Finding the thickness of a film with (10-11) faces that gives Ni (hcp) a target mean nearest-neighbour distance

The task is to find the thickness of a film with (10-11) faces at which Ni (hcp) has a mean nearest-neighbour distance of 2.450 Å, to within 0.001 Å. The mean nearest-neighbour distance is calculated with CHGNet 0.3.0 in the chgnet package. The available settings are 3.7, 5.6, 7.5 and 9.4 Å, and no other values can be run.

The first run, at 3.7 Å, gives 2.414 Å. Next comes 5.6 Å, which gives 2.444 Å. It is chosen because the first run, made at the extreme setting, gave a value that was too low, so only settings on the opposite side are left to try. The result improved without reaching the target. Continuing in the same direction to 9.4 Å yields 2.453 Å. The target lies between the results at 5.6 Å and 9.4 Å, so the next run is at 7.5 Å, between the two. It gives 2.450 Å. This meets the target of 2.450 Å within the tolerance, and the search ends.